Among 9 crystals of space group I-4, find one with a band gap of 3.2 eV to within 0.1 eV. Each candidate needs its own LDA calculation in Quantum ESPRESSO. The geometries come from an earlier relaxation with PBEsol.

The known values of mean atomic mass for the candidates are as follows.

| candidate | mean atomic mass (u) |
|---|---|
| ZnCu2SiS4 | 43.60 |
| ZrSiGePbO8 | 43.93 |
| YGaCu2S4 | 51.75 |
| Sc2AlGaN4 | 30.33 |
| Li2ZnSiS4 | 29.45 |
| ZnAu2SiS4 | 76.96 |
| AlAsO4 | 27.65 |
| SrZrRuPbO6 | 58.31 |
| GaInCu2S4 | 54.98 |

Earlier work on crystals of space group I-4 helps here. In those crystals, the band gap mostly falls as the mean atomic mass rises. So we pick candidates accordingly. First up is ZrSiGePbO8, with a result of 1.4 eV. The result is below the target. We move to AlAsO4, with a lower mean atomic mass of 27.65 u. Its result is 4.3 eV. The last two results, joined by a straight line, point to a mean atomic mass of roughly 33.83 u. Next: Sc2AlGaN4 (30.33 u), result 2.7 eV. The value falls short. We choose Li2ZnSiS4 next, since its mean atomic mass, 29.45 u, is lower. It gives 3.2 eV. Li2ZnSiS4 gives 3.2 eV, which meets the target of 3.2 eV. That took four runs.